To identify, among 8 crystals that contain boron, a crystal with a minimum direct gap of 0.736 eV to within 0.070 eV, optB88-vdW calculations in VASP are carried out for one candidate after another. Previous calculations provide the formation energy for all of the candidates. These values are given below.

```
candidate	formation energy (eV/atom)
AlBN2 (P-6m2)	-0.6380
GaBP2 (P-4m2)	-0.2162
AlBAsN (Amm2)	-0.6251
B4PN3 (P-43m)	-0.6685
InBN2 (P-4m2)	-0.0891
AlBN2 (P-4m2)	-1.1903
GaBAsN (Amm2)	-0.2873
InBAsN (Amm2)	-0.1099
```

Earlier results for crystals that contain boron show that those with a higher formation energy mostly have a smaller minimum direct gap, and this guides the choice of candidate.

We begin with GaBAsN, which gives 1.433 eV. This is too high, so a crystal with a higher formation energy is taken next: InBN2, whose formation energy is -0.0891 eV/atom. It gives 0.720 eV. The target of 0.736 eV is matched to within the tolerance, and the search among the crystals stops here.